Search over biaxial strain in the (001) plane for a set volume per atom in C (diamond)

PBE calculations in CP2K are used to find the biaxial strain in the (001) plane that gives C (diamond) a volume per atom of 5.831 Å³. A result within 0.020 Å³ counts as a match. The choice of setting is limited to -2, -1, 0, +1 and +2 %.

The first calculation is done at 0 %. It gives 5.722 Å³. The last result was too low. The choice of the next setting follows from the fact that stretching a crystal usually gives it more volume. That setting is +1 %. It yields 5.824 Å³. That is within the allowed distance from 5.831 Å³. The search is complete.